**Search over share of Al replaced by Ga for a target formation energy in Al4CO4 (Cmc2_1)**

Using PBEsol in Quantum ESPRESSO, we searched for the share of Al replaced by Ga that brings the formation energy of Al4CO4 (Cmc2_1) to -1.43 eV/atom, with a tolerance of 0.02 eV/atom. The calculations could only be carried out at 0, 37.5, 50, 87.5 and 100 %, so the answer has to be read from these settings.

We began at 37.5 % and obtained -1.95 eV/atom. The result lay too low. To learn which way to move, we ran a second calculation at 50 %, giving -1.85 eV/atom. Since the previous step moved the right way without reaching the target, the next run was placed further on, at 87.5 %, giving -1.49 eV/atom. The value moved toward the target but did not reach it, so we pushed on to 100 % and obtained -1.38 eV/atom. The search ended without a setting that meets the tolerance. The target of -1.43 eV/atom lies between the results for the neighbouring settings 87.5 % and 100 %, but neither comes close enough, and the nearer of the two is 100 % with -1.38 eV/atom. A straight line between the two results reaches the target at about 94 %.